Finding a crystal with a target minimum direct gap among crystals of four elements

We want to find which of 11 crystals of four elements has a minimum direct gap of 0.893 eV, within 0.200 eV. We calculate the minimum direct gap for one candidate at a time with HSE06 in VASP 6.6.1. We first relax all structures with PBEsol and then carry out the calculations on them. Each candidate comes with a known mean atomic mass, listed in the table below.

<table>
<tr><th>candidate</th><th>structure</th><th>mean atomic mass (u)</th></tr>
<tr><td>Cs2AgBiF6</td><td>Fm-3m</td><td>69.7</td></tr>
<tr><td>SrPbAsI</td><td>Pmm2</td><td>124.2</td></tr>
<tr><td>Ti2SnPb3O9</td><td>P4mm</td><td>65.3</td></tr>
<tr><td>Cu2HgSnSe4</td><td>I-4</td><td>95.3</td></tr>
<tr><td>Al2GaIn3Sb6</td><td>P-4m2</td><td>99.9</td></tr>
<tr><td>NaAsTeSe</td><td>P3m1</td><td>76.1</td></tr>
<tr><td>KTl2AsO4</td><td>I-42m</td><td>73.3</td></tr>
<tr><td>Na2HfMoO6</td><td>R3</td><td>41.6</td></tr>
<tr><td>MgZn2BeS4</td><td>R3m</td><td>36.5</td></tr>
<tr><td>CsNaICl</td><td>P4/mmm</td><td>79.6</td></tr>
<tr><td>Rb2GeSnBr6</td><td>P4/mmm</td><td>84.2</td></tr>
</table>

Earlier results show a trend for crystals of four elements. When their mean atomic mass is higher, their minimum direct gap is mostly smaller, so I let this guide the choice. The search opens with Rb2GeSnBr6, which gives 0.341 eV. Since the last value is too low, the next candidate is NaAsTeSe, with a lower mean atomic mass of 76.1 u. We obtain 0.909 eV. The search stops here, after two runs, because this crystal meets the target closely enough.